### Finding the biaxial strain in the (001) plane that gives CoPd (Pmma) a chosen density

At which biaxial strain in the (001) plane does the density of CoPd (Pmma) reach 10.31 g/cm³, to within 0.04 g/cm³? We answer this with MEAM calculations in LAMMPS. The set of possible settings is limited to -3, -1.5, 0, +1.5 and +3 %.

The first run, at 0 %, gives 10.66 g/cm³. Our value is too high. It is known that stretching a crystal usually lowers its density. Following that, we try +1.5 % and obtain 10.43 g/cm³.

We are closer, but not there yet. Going further, to +3 %, gives 10.21 g/cm³. The search stops without a setting that hits 10.31 g/cm³ within the tolerance. The results for the neighbouring settings +1.5 % and +3 % bracket the target, and +3 % is the closer of the two, at 10.21 g/cm³. A linear estimate places the target at roughly +2.3 %.